The transverse strain of TiAl (P4/mmm) should come to −0.243 %, within 0.030 %. I searched for the strain along [001] under uniaxial stress that does this, using SCAN+rVV10 in VASP. The calculations can only be done at -1, -0.5, +0.5 and +1 %, so those are the values to pick from.

The starting point was +0.5 %, which gave −0.175 %.

We are too high at this point. It is known that a crystal that is stretched in one direction usually shrinks across it. That points to +1 %, which gives −0.346 %.

Between +0.5 % and +1 % there is no other setting. The target of −0.243 % is between their results, yet neither is within the tolerance. So I stop here. The closest is +0.5 %, at −0.175 %. Interpolating gives about +0.70 %.